To find a crystal among 16 crystals that contain aluminium with a minimum direct gap of 5.860 eV, within 0.200 eV, the candidates were calculated one by one with LDA, using GPAW 26.7.0. These calculations were based on structures that had earlier been relaxed with r2SCAN.

The mean atomic mass of each candidate was already known and is listed in the following table.

| candidate | structure | mean atomic mass (u) |
|---|---|---|
| ScAlIn2N4 | Cm | 44.70 |
| Al3InO6 | Pm | 29.18 |
| AlGa2InO6 | R3 | 37.72 |
| Sr2NbAlO6 | Fm-3m | 39.11 |
| YAlAs2 | P3m1 | 66.43 |
| InAlN2 | P-6m2 | 42.45 |
| Sc3AlB2N6 | Cm | 22.29 |
| AlPO4 | C222_1 | 20.33 |
| AlInO3 | R-3 | 37.96 |
| Al2Se2S | Cm | 48.79 |
| ZnAl4CdO8 | F-43m | 29.55 |
| YScAl2O6 | P-3m1 | 28.38 |
| LuAlGa2S6 | R3 | 53.38 |
| AlN | rock salt | 20.49 |
| AlTlCdTe4 | I-4 | 122.02 |
| InAlN2 | Pca2_1 | 42.45 |

In selecting candidates, I relied on the trend found earlier for crystals that contain aluminium: those with a higher mean atomic mass mostly showed a smaller minimum direct gap.

The search began with YAlAs2, which gave 1.180 eV. This was too low, so a crystal with a lower mean atomic mass was tried next: AlN, with a mean atomic mass of 20.49 u. It gave 5.856 eV. This crystal therefore matched the target of 5.860 eV, and the search was complete after two runs.